# Debye temperature across crystals of space group P4/mmm: search for a target value

Goal: a Debye temperature of 100.0 K (tolerance 20.0 K) among 14 crystals of space group P4/mmm. Method: PET-MAD-S 1.6 in UPET, one candidate per run.

For every candidate, the mean atomic mass was known beforehand. It is listed below.

<table>
<tr><th>candidate</th><th>mean atomic mass (u)</th></tr>
<tr><td>TiAgRu2</td><td>89.5</td></tr>
<tr><td>HfTiCN</td><td>63.1</td></tr>
<tr><td>BaMg2Pb</td><td>98.3</td></tr>
<tr><td>La2MgTlAg4</td><td>117.2</td></tr>
<tr><td>La2MgCdAg4</td><td>105.8</td></tr>
<tr><td>ZrHfB2</td><td>72.8</td></tr>
<tr><td>Na2HF</td><td>16.5</td></tr>
<tr><td>Cs2GeSnCl6</td><td>67.0</td></tr>
<tr><td>BaYSe2F</td><td>80.6</td></tr>
<tr><td>Al2CoRu</td><td>53.5</td></tr>
<tr><td>Cs2GeSnI6</td><td>121.9</td></tr>
<tr><td>CsGeI2F</td><td>95.7</td></tr>
<tr><td>Al5RhW2</td><td>75.7</td></tr>
<tr><td>Cs2GeSnBr6</td><td>93.7</td></tr>
</table>

For crystals of space group P4/mmm, earlier results show that a higher mean atomic mass mostly goes with a lower Debye temperature, and I choose the next candidate on that basis.

My first calculation was for BaMg2Pb. It gave 171.8 K. To bring the value down, I picked La2MgCdAg4, with a higher mean atomic mass (105.8 u), and got 83.6 K. That matches the target of 100.0 K within the tolerance, so this is the crystal I was after.